Finding the biaxial strain in its plane that gives CoBr2 (single layer) a set mean nearest-neighbour distance

We want the biaxial strain in its plane at which the mean nearest-neighbour distance of CoBr2 (single layer) reaches 2.548 Å, within 0.002 Å. PBEsol calculations in GPAW 26.7.0 answer this. We can run the calculation only at -1.5, 0, +1.5 and +3 %.

At 0 % the calculation gives 2.536 Å. Here stretching a crystal usually moves its atoms apart. Our result is too low, so +1.5 % is the sensible next step. It yields 2.549 Å. This is close enough. We end the search here.